Among 10 sheets that contain phosphorus, we looked for one with a band gap of 2.284 eV, within 0.080 eV. The band gap was calculated with PBEsol in VASP 6.6.1, candidate by candidate. The table shows the mean nearest-neighbour distance of the candidates, as found in earlier calculations.

| candidate | mean nearest-neighbour distance (Å) |
|---|---|
| VPC2 | 1.8724 |
| Ta2BiPS4O4 | 2.0553 |
| Ti2PTe2 | 2.5720 |
| AlPS4 | 2.1030 |
| AgBiP2Se6 | 2.3262 |
| ZrTi3P2Te4 | 2.5954 |
| Al3P2N | 1.9577 |
| Zr2PTe2 | 2.7204 |
| Hf2PTe2 | 2.6962 |
| Zn6P3ICl2 | 2.3440 |

The choice followed earlier results for sheets that contain phosphorus. In these, the band gap was mostly smaller where the mean nearest-neighbour distance was larger.

We started with AgBiP2Se6. It gave 1.407 eV.

Below the target. A crystal with a smaller mean nearest-neighbour distance was needed. We took Ta2BiPS4O4 (2.0553 Å), which gave 2.295 eV.

That result lay within the tolerance. This was the crystal looked for, found after two runs.